**Selection of a crystal with a target elastic constant C11 from crystals of space group P4/nmm that contain fluorine**

Calculations with PET-MAD-S 1.6 in UPET 0.3.1 are used to identify which of 10 crystals of space group P4/nmm that contain fluorine has an elastic constant C11 of 96 GPa, within 2 GPa. The candidates are treated one at a time.

Earlier calculations provide the mean nearest-neighbour distance for each candidate, as given in the following table.

| candidate | mean nearest-neighbour distance (Å) |
|---|---|
| BaCdBiF | 2.8335 |
| CaIF | 2.6714 |
| BaClF | 2.8448 |
| SrCdF4 | 2.4008 |
| CaClF | 2.5500 |
| SrZnNF | 2.2742 |
| SrCdSbF | 2.7256 |
| CaCdPF | 2.5257 |
| BaGaGeF | 2.6352 |
| BaSrF4 | 2.5785 |

The choice is guided by earlier results for crystals of space group P4/nmm that contain fluorine, in which those with a larger mean nearest-neighbour distance mostly have a lower elastic constant C11.

1. Starting with SrZnNF, the calculation gives an elastic constant C11 of 140 GPa.
2. With the value too high, CaIF is chosen next for its larger mean nearest-neighbour distance of 2.6714 Å. Its result is 84 GPa.
3. A straight line through the last two results puts the target at a mean nearest-neighbour distance of about 2.5863 Å. BaSrF4 comes nearest among those left, at 2.5785 Å. It gives 105 GPa.
4. A straight line through the last two results puts the target at a mean nearest-neighbour distance of about 2.6183 Å. Of the remaining candidates, BaGaGeF comes nearest (2.6352 Å), and it gives 84 GPa.

The search ends here without a match. Taken together with the guiding rule, the results so far place the mean nearest-neighbour distance of the wanted crystal between 2.5785 Å and 2.6352 Å, yet none of the untried candidates falls in this interval. The closest result, obtained after four runs, was that of BaSrF4, at 105 GPa.